At which biaxial strain in its plane does the ionisation energy of BN (single layer) reach 5.89 eV, within 0.01 eV? PBEsol calculations in VASP are used to find out. The accessible settings are limited to -1, 0, +1 and +2 %.

A first calculation at -1 % returns 5.85 eV. At the end of the range, the first run fell short of the target. That leaves the settings on one side only. With +1 %, the result is 5.93 eV. A linear estimate from the last two points gives about 0.0 %. The closest setting available, 0 %, gives 5.89 eV. This is within the tolerance, so the search ends after three runs.